Among 10 crystals of space group Pm-3m that contain silicon, we look for a linear thermal expansion coefficient at 300 K of 9.21 ×10⁻⁶/K within 0.30 ×10⁻⁶/K, calculating one candidate after another with PBEsol in VASP.

Earlier calculations give the formation energy of each candidate:

| candidate | formation energy (eV/atom) |
|---|---|
| CoNi3Si8 | -0.5173 |
| Ni3PtSi8 | -0.4458 |
| Mg8SiPb3 | -0.0904 |
| Mg8Si3Sn | -0.1589 |
| Mg8SiSn3 | -0.1893 |
| Mg8SiGe3 | -0.2539 |
| Mg8Si3Pb | -0.1224 |
| NiIr3Si8 | -0.5590 |
| Co3NiSi8 | -0.5758 |
| NiPt3Si8 | -0.4751 |

Candidates are chosen using a trend seen in earlier results for crystals of space group Pm-3m that contain silicon. Those with a higher formation energy mostly show a larger linear thermal expansion coefficient at 300 K. First, Mg8Si3Pb: the result is 14.96 ×10⁻⁶/K. Since the value is above the target, we turn to NiPt3Si8, with a lower formation energy of -0.4751 eV/atom. It returns 9.25 ×10⁻⁶/K. This crystal falls within the tolerance and is therefore the match. The search took two runs.